**Finding the biaxial strain in its plane that gives GaSb3Te2Se4 (single layer) a chosen mean nearest-neighbour distance**

Using PET-MAD-S 1.6 in UPET 0.3.1, we look for the biaxial strain in its plane that brings the mean nearest-neighbour distance of GaSb3Te2Se4 (single layer) to 2.6844 Å, within 0.0010 Å. Any answer must be taken from the settings that can actually be run, which are -0.5, 0, +0.5 and +1 %.

The first run, at +0.5 %, gives 2.6780 Å.

The value so far is too low. Since stretching a crystal usually moves its atoms apart, the next run moves to +1 %, which gives 2.6842 Å. That is close enough to the target of 2.6844 Å, and the search stops after two runs.